Which biaxial strain in the (001) plane gives SrTiO3 (P4mm) the required minimum direct gap

The task is to find the biaxial strain in the (001) plane at which the minimum direct gap of SrTiO3 (P4mm) reaches 2.27 eV, within 0.02 eV. PBE calculations in FLEUR MaX-R8.1 provide the answer. The crystal structures come from an earlier relaxation with PBEsol. The setup permits calculations at -0.8, 0, +0.8 and +1.6 % and at no other settings.

Starting at +1.6 %, the result is 2.18 eV.

The first run takes the outermost setting and undershoots the target. With settings available on one side only, 0 % comes next and produces 2.33 eV.

A straight line through the last two runs reaches the target at about +0.64 %. The nearest available setting is +0.8 %, which gives 2.23 eV.

No setting meets the tolerance. The target of 2.27 eV lies between the results for the neighbouring settings 0 % and +0.8 %, but neither result comes close enough. The nearer one is +0.8 %, with 2.23 eV, and a straight line between the two results reaches the target at about +0.48 %.